Selecting one of the crystals of space group F-43m by its degree of spin polarisation near the Fermi level

The problem is to find which of 9 crystals of space group F-43m has a degree of spin polarisation near the Fermi level of 20 %, within 3 %. The degree of spin polarisation near the Fermi level is calculated with LAK in VASP, for one candidate at a time. It should be mentioned that the crystal structures had been relaxed with PBE before these values were calculated.

For all candidates, the mean atomic mass is known in advance. The values are as follows.

```
candidate    mean atomic mass (u)
CoNi2Pd                     70.68
CaTaFePbO6                  58.01
BaSrMgReO6                  53.15
TaRuGePbO6                  65.78
ZrNbFe4                     67.92
BaSrCrBiSe6                 95.98
HfNbFe4                     82.46
BaSrCrBiO6                  58.19
FeCoNi2                     58.04
```

Among crystals of space group F-43m, a higher mean atomic mass has mostly gone together with a lower degree of spin polarisation near the Fermi level in earlier results. We use this tendency to choose among the candidates.

The first calculation, for FeCoNi2, yields a degree of spin polarisation near the Fermi level of 75 %.

The value lies above the target, which points to a crystal with a higher mean atomic mass. For HfNbFe4, with 82.46 u, the result is 21 %.

This meets the requirement, and the search is complete after two runs.